A search among crystals of space group R-3m that contain zirconium for a given elastic constant C11

The task is to identify, among 9 crystals of space group R-3m that contain zirconium, one with an elastic constant C11 of 47.41 GPa within 10.00 GPa. Calculations with PBEsol in GPAW are carried out for one candidate at a time. The candidates and their formation energies, as known from earlier calculations, are summarised below.

```
candidate,formation energy (eV/atom)
ZrHfN2,-1.936
Li5Zr2,0.398
ZrHfO4,-3.507
ZrTiO4,-3.160
ZrVN2,-1.484
ZrAlC2,-0.086
ZrTaGe2,-0.401
ZrCdN2,-0.816
ZrTiN2,-1.891
```

Earlier results for crystals of space group R-3m that contain zirconium show that those with a higher formation energy mostly have a lower elastic constant C11, and this guides the choice of candidates.

The search started from ZrTiN2, for which the calculated elastic constant C11 is 485.67 GPa.

Since the value exceeds the target, the next candidate was chosen with a higher formation energy. This is Li5Zr2, at 0.398 eV/atom, and the result was 50.25 GPa.

This crystal meets the requirement, and the search is accordingly closed.